Goal: the strain along [0001] under uniaxial stress that brings the transverse strain of LiGa2AgO4 (P3m1) to 0.672 %, within 0.070 %. Each run is a calculation with PET-OMAD-S+D3(BJ) in UPET 0.3.1. The calculations can be set up at -2.4, -1.2, +1.2 and +2.4 %, and at no other settings.

Starting at +2.4 %, the calculation gives -0.624 %. So far the result is too low. It is known that a crystal that is stretched in one direction usually shrinks across it. That points to +1.2 % as the next setting, and it gives -0.346 %. From the last two runs, a linear estimate gives -3.2 %. The closest setting available is -2.4 %, and it gives 0.711 %. With this result inside the tolerance, the search is complete after three runs.

Below is the full list of these runs, in the order in which they were run.

\begin{tabular}{lr}
\hline
strain (\%) & transverse strain (\%) \\
\hline
2.4 & -0.624 \\
1.2 & -0.346 \\
-2.4 & 0.711 \\
\hline
\end{tabular}